**CuPt (P4/mmm): adjusting pressure to reach a required lattice parameter a**

We seek the pressure for which the calculated lattice parameter a of CuPt (P4/mmm) equals 2.717 Å within 0.001 Å. All runs use MEAM in LAMMPS. Calculations are available only at the following settings: 0, 1.5, 3, 4.5 and 6 GPa.

The first run, at 1.5 GPa, gives 2.723 Å.

Result so far: too high. Physical basis for the next step: pressure usually shortens the lattice parameters. Next setting: 4.5 GPa, giving 2.717 Å. This agrees with the target of 2.717 Å to within the tolerance, which ends the search after two runs.